# Finding a target minimum direct gap among crystals of space group I-4

We calculate the minimum direct gap of 10 crystals of space group I-4 one by one with HSE06@PBE in GPAW 26.7.0 until one lands within 0.200 eV of 5.817 eV. The crystal structures come from an earlier relaxation with PBEsol. Each candidate's mean atomic mass is already known and appears below.

```
candidate  mean atomic mass (u)
NaLiAsPN4                    24
GaIn2BAs4                    76
Ga2HgS4                      67
LiLaW2O8                     53
Li3AgH8N4                    12
AlGa4Sb5                     91
Al2GaInN4                    37
LiLaW2Se8                    95
LiLaW2S8                     64
Zr2HfSnS8                    61
```

The choice draws on earlier results for crystals of space group I-4: where the mean atomic mass is higher, the minimum direct gap is mostly smaller.

First, Ga2HgS4 yields 2.680 eV.

To raise the value, we pick a crystal with a lower mean atomic mass, NaLiAsPN4 at 24 u. It gives 5.956 eV.

This crystal fits the target of 5.817 eV, and the search stops here.